We searched for the biaxial strain in the (0001) plane that brought the density of TaGe2Sb (R3m) to 8.83 g/cm³, within 0.02 g/cm³, using r2SCAN calculations in GPAW. Runs could be carried out only at 0, +1, +2 and +3 %.

A first run was made at 0 %. It gave 8.96 g/cm³. The result was too high, and it is known that stretching a crystal usually lowers its density. The search therefore moved to +1 %, which gave 8.84 g/cm³. That result was close enough to 8.83 g/cm³, so the search stopped after two runs.